We want a crystal with a minimum direct gap of 3.3 eV, within 0.1 eV, from a list of 8 crystals of space group P3m1 that contain nitrogen. Method: TPSS, program: VASP 6.6.1, one candidate per run. Structures come from an earlier relaxation with PBE.

The mean atomic mass of each candidate is already known:

| candidate | mean atomic mass (u) |
|---|---|
| Al3GaB2N6 | 21.36 |
| ScGa2B3N6 | 25.07 |
| Al3InB2N6 | 25.12 |
| YGa2B3N6 | 28.74 |
| AlGaIn2N4 | 47.80 |
| Ga2InB3N6 | 30.89 |
| TiCdSbN | 74.01 |
| GaAlN2 | 31.18 |

For crystals of space group P3m1 that contain nitrogen, past results show mean atomic mass and minimum direct gap mostly moving in opposite directions: a higher mean atomic mass, a smaller minimum direct gap. That steers the search.

First candidate: AlGaIn2N4, with a minimum direct gap of 0.5 eV. That falls short. Trying a lower mean atomic mass with ScGa2B3N6 (25.07 u) gives 2.4 eV. Below target. Next is Al3GaB2N6, with a lower mean atomic mass (21.36 u). Result: 3.3 eV. This one fits 3.3 eV within the tolerance, so the search ends here after three runs.